## Selecting one of the crystals of space group P6_3/mmc that contain iron by its volume per atom

Which of 12 crystals of space group P6_3/mmc that contain iron has a volume per atom of 19.2 Å³, within 0.3 Å³? To answer this, I calculated the volume per atom of one candidate after another with PBE in VASP.

For all candidates, the mean atomic mass is known beforehand. The values are listed below.

\begin{tabular}{lr}
\hline
candidate & mean atomic mass (u) \\
\hline
CaFe6Ni3As5 & 61.7 \\
Zr2Fe3Si & 63.0 \\
Cd10FeCu3 & 97.9 \\
Lu3GaFe6Ni2 & 87.3 \\
Y10Cd3Fe & 91.6 \\
Sm4Fe5Ni3 & 88.1 \\
Sc2GaFe3 & 54.5 \\
V2Zn3Fe & 59.0 \\
Hf9FeRe3Sb & 167.3 \\
PrFe5Ge & 70.4 \\
SrLi2Fe2 & 42.6 \\
Fe2Rh3B2C2 & 51.8 \\
\hline
\end{tabular}

For crystals of space group P6_3/mmc that contain iron, earlier calculations show that the volume per atom mostly rises with the mean atomic mass: a higher mean atomic mass usually comes with a larger volume per atom. This guided my choice.

The first candidate is Sc2GaFe3, whose volume per atom comes out as 14.7 Å³. The value is below the target. Moving to a higher mean atomic mass, I calculated Sm4Fe5Ni3, whose mean atomic mass is 88.1 u, and found 16.4 Å³. Since the result falls short of the target, the next candidate has a higher mean atomic mass. I took Cd10FeCu3 (97.9 u) and obtained 19.3 Å³. That is within the tolerance of the target, and I stopped the search at this crystal.